### Memo: strain along [1-100] under uniaxial stress needed to reach a target volume per atom for VBiS4 (P-6m2)

The task is to locate the strain along [1-100] under uniaxial stress at which VBiS4 (P-6m2) reaches a volume per atom of 20.027 Å³, with a tolerance of 0.003 Å³. Calculations were done with PBE+D3(BJ) in VASP. Only the following settings can be checked: -2.4, -1.2, 0, +1.2 and +2.4 %.

At −2.4 %, the starting point, the result is 19.944 Å³. Current result: too low. It is known that stretching a crystal usually gives it more volume. That points to 0 %, which gives 19.993 Å³.

A straight line through the last two runs reaches the target at about +1.7 %. The nearest available setting is +1.2 %, which gives 20.026 Å³. That is within tolerance of the target, so the search stops here.